Task: among 15 crystals of space group Cc, find one with a volume per atom of 28.605 Å³, within 0.600 Å³. Each candidate is calculated separately with PET-OMAD-S in UPET. The mean atomic mass of each candidate is already known and is listed below:

| candidate | mean atomic mass (u) |
|---|---|
| GaCuTeSe | 85.0 |
| Si3Ge3N8 | 29.6 |
| AlInS3 | 47.6 |
| SiC | 20.0 |
| PdPtSiGe | 100.6 |
| TiAlWSn3 | 102.5 |
| AlIn2As3 | 80.2 |
| ScAlInN3 | 38.1 |
| MgZn3Se4 | 67.0 |
| TiSnO4 | 38.4 |
| GeSn3 | 107.2 |
| Ga3AlAs4 | 67.0 |
| Cu2SnS3 | 57.0 |
| Si2GeN4 | 26.4 |
| Al3As2P | 43.6 |

To pick the next candidate, we use a trend seen in earlier results for crystals of space group Cc: a higher mean atomic mass mostly comes with a larger volume per atom.

1. The first candidate is AlIn2As3, with a volume per atom of 26.287 Å³.
2. That is too low, so the next candidate should have a higher mean atomic mass: GaCuTeSe, with 85.0 u. It gives 24.067 Å³.
3. Against the rule of thumb, GaCuTeSe takes the result further from the target. Clearly mean atomic mass is not the only factor, and the search continues. Since the result is too low, we pick a crystal with a higher mean atomic mass, namely GeSn3 (107.2 u), and get 28.494 Å³.

The search among the candidates therefore ends with this crystal, whose result lies within the tolerance.